Matching a required band gap within a set of crystals that contain arsenic

For 13 crystals that contain arsenic, the aim is to find one with a band gap of 2.472 eV (tolerance 0.100 eV). The band gap was obtained one candidate at a time, using PBE0 in PySCF. The structures used were not relaxed with the present method but had been relaxed earlier with PBEsol. For each candidate, the mean atomic mass is already available:

```json
[
  {"candidate": "AlIn2AsP2 (P3m1)", "mean atomic mass (u)": 65.6},
  {"candidate": "In3AsP2 (P3m1)", "mean atomic mass (u)": 80.2},
  {"candidate": "In4AsN3 (P3m1)", "mean atomic mass (u)": 72.0},
  {"candidate": "B2SbAs (P3m1)", "mean atomic mass (u)": 54.6},
  {"candidate": "In4Sb3As (P-43m)", "mean atomic mass (u)": 112.4},
  {"candidate": "AlGa2InAs4 (P3m1)", "mean atomic mass (u)": 72.6},
  {"candidate": "Ca2AsI (P3m1)", "mean atomic mass (u)": 70.5},
  {"candidate": "Al3SbAs2 (I-4m2)", "mean atomic mass (u)": 58.8},
  {"candidate": "In2AsP (P3m1)", "mean atomic mass (u)": 83.9},
  {"candidate": "Al2InAs3 (Imm2)", "mean atomic mass (u)": 65.6},
  {"candidate": "Ca3SbAs (Pm-3m)", "mean atomic mass (u)": 63.4},
  {"candidate": "AlInSbAs (R3m)", "mean atomic mass (u)": 84.6},
  {"candidate": "Al3InAs2P2 (Pm)", "mean atomic mass (u)": 50.9}
]
```

For crystals that contain arsenic, earlier results show that a higher mean atomic mass mostly goes with a smaller band gap. This was used to guide the choice.

A first calculation for AlInSbAs yields 1.298 eV.

The value is too low. A candidate with a lower mean atomic mass, Al2InAs3 at 65.6 u, was calculated next and yields 2.504 eV.

This is therefore the crystal that was being looked for, with the target of 2.472 eV met within tolerance.